Target: maximum zone-centre phonon frequency without LO shift of 100 cm⁻¹, tolerance 10 cm⁻¹. Candidates: 11 crystals of two elements. Method: PBE+D3(BJ). Program: VASP. Calculations are made one candidate at a time. For each candidate, the mean nearest-neighbour distance from earlier calculations is as follows.

| candidate | mean nearest-neighbour distance (Å) |
|---|---|
| BiI3 (R-3) | 3.0887 |
| PI3 (R-3) | 2.5387 |
| AsF5 (I4/m) | 1.7615 |
| CdO (P4/nmm) | 2.2762 |
| CsI (rock salt) | 3.8540 |
| InAs (rock salt) | 2.8358 |
| PdP2 (I4/mmm) | 2.4820 |
| TaSe2 (CdI2 type) | 2.5955 |
| WSi2 (I4/mmm) | 2.5940 |
| KBr (CsCl type) | 3.4214 |
| GaAs (zinc blende) | 2.4596 |

For crystals of two elements, earlier results indicate that mean nearest-neighbour distance and maximum zone-centre phonon frequency without LO shift mostly move in opposite directions: a larger mean nearest-neighbour distance goes with a lower maximum zone-centre phonon frequency without LO shift. This relation is used to select candidates. Starting with BiI3, the calculation yields a maximum zone-centre phonon frequency without LO shift of 137 cm⁻¹. Above target. Selecting a larger mean nearest-neighbour distance: KBr, mean nearest-neighbour distance 3.4214 Å, result 95 cm⁻¹. This crystal is the one sought, and the search ends.